### The effective electron mass across crystals that contain barium and how to hit a target

Which of 15 crystals that contain barium has an effective electron mass of 0.334 mₑ, within 0.010 mₑ? We calculate the effective electron mass for one candidate at a time with PBEsol in VASP. For reference, the following table lists the minimum direct gap of each candidate, taken from earlier calculations.

| candidate | structure | minimum direct gap (eV) |
|---|---|---|
| BaSrZr2O6 | Fm-3m | 3.21 |
| Ba2TlPCl2 | P-6m2 | 0.68 |
| Ba2ScSbO6 | P4/mmm | 0.75 |
| Ba2SnPbO6 | I4/m | 0.48 |
| BaSr2Ti3O9 | P-3m1 | 2.05 |
| Ba4AlGa3Si4H4 | P3m1 | 0.96 |
| Ba2SrTeO6 | R-3 | 3.59 |
| BaSiO3 | Amm2 | 3.41 |
| Ba3GeS4 | Pm-3m | 1.36 |
| BaCaCu4O4 | I-4m2 | 1.62 |
| BaCaHf2O6 | Pm | 3.76 |
| BaZrSn2O7 | Imma | 2.32 |
| Ba2TaBiO6 | R-3 | 2.48 |
| Ba3Ta2O8 | R-3m | 4.56 |
| BaZr2O5 | C2/m | 3.34 |

Earlier results for crystals that contain barium show that those with a larger minimum direct gap mostly have a larger effective electron mass, which helps guide the choice here. First up is Ba2TlPCl2, which gives 0.366 mₑ. Too high, so a smaller minimum direct gap is called for. The next choice is Ba2SnPbO6, at 0.48 eV, and it yields 0.332 mₑ. It therefore matches the target of 0.334 mₑ, and the search is complete.